The question here is at which biaxial strain in the (10-10) plane the strain normal to the plane of NbMo3N4 (P-6m2) reaches -1.29 %, within 0.10 %. I answer it with calculations using PBEsol in VASP 6.6.1. For reference, the settings that can be run are -2, -1, +1 and +2 %. Values in between cannot be computed directly.

The run at -1 % comes out at 0.71 %. So far the result is too high. It is known that a crystal that is stretched in a plane usually gets thinner across it. That points to +2 % as the next setting, and it gives -1.28 %. The result is within the tolerance, so no further runs are needed. The search took two runs in total.